The aim is to find, among 8 crystals of space group P4/mmm that contain ruthenium, one with an elastic constant C44 of 65 GPa, within 3 GPa. Candidates are calculated one after another with MACE-MPA-0 in MACE 0.3.16.

The table below gives the formation energy of every candidate, taken from earlier calculations.

| candidate | formation energy (eV/atom) |
|---|---|
| Ta2FeRu | -0.265 |
| Ti2CuRu | -0.393 |
| Ce2AlRuO6 | -2.663 |
| CuRu | 0.377 |
| CaRuSO2 | -1.329 |
| TiRu2W | -0.294 |
| NiRu | 0.176 |
| Fe2CoRu | 0.078 |

The search relies on a trend seen in earlier results for crystals of space group P4/mmm that contain ruthenium. Those with a higher formation energy mostly have a higher elastic constant C44.

For a start, TiRu2W is taken. Its elastic constant C44 is 123 GPa. The value lies above the target, so the next candidate needs a lower formation energy. CaRuSO2, with -1.329 eV/atom, gives 12 GPa. The result is below the target. A crystal with a higher formation energy is next, Ti2CuRu at -0.393 eV/atom, and it gives 64 GPa. This crystal meets the target, which ends the search after three runs.